Screening crystals with the cubic perovskite structure that contain fluorine by bulk modulus

The aim is a crystal with a bulk modulus of 41.78 GPa, within 1.00 GPa, chosen from 8 crystals with the cubic perovskite structure that contain fluorine. Candidates are calculated one by one with SevenNet-l3i5 in SevenNet 0.13.0.

Here is the formation energy of each candidate, as found in earlier calculations.

| candidate | formation energy (eV/atom) |
|---|---|
| NaMgF3 | -3.2352 |
| KMgF3 | -3.3324 |
| KSnF3 | -2.4664 |
| MgAgF3 | -2.5364 |
| LiMgF3 | -3.1362 |
| KPbF3 | -2.5059 |
| RbSnF3 | -2.4930 |
| CsHgF3 | -2.0398 |

Among crystals with the cubic perovskite structure that contain fluorine, a higher formation energy has mostly gone with a lower bulk modulus in earlier results, so I let that steer the search.

My first choice is NaMgF3, with a result of 66.96 GPa.

Since the value lies above the target, I choose a crystal with a higher formation energy. This is KSnF3 (-2.4664 eV/atom), which gives 42.15 GPa.

This is close enough to the target of 41.78 GPa, so I stop here with this crystal after two runs.